### Search over share of Se replaced by S for the target mean nearest-neighbour distance of PtSe2 (single layer)

Target: a mean nearest-neighbour distance of 2.39 Å for PtSe2 (single layer), tolerance 0.01 Å. Variable: share of Se replaced by S. Calculations: PET-MAD-S 1.6 in UPET. The set of permitted settings is 0, 33.3, 66.7, 83.3 and 100 %. Runs outside this set are not possible.

At 0 %, the first result is 2.52 Å. Result of the first run, made at an extreme setting: too high. This leaves settings on one side only. 33.3 % is run next and gives 2.45 Å. A straight line through the last two runs reaches the target at about 62 %. The nearest available setting is 66.7 %, which gives 2.42 Å. The step was too small. Going further, to 100 %, gives 2.39 Å. 2.39 Å at 100 % is within tolerance. The search is complete.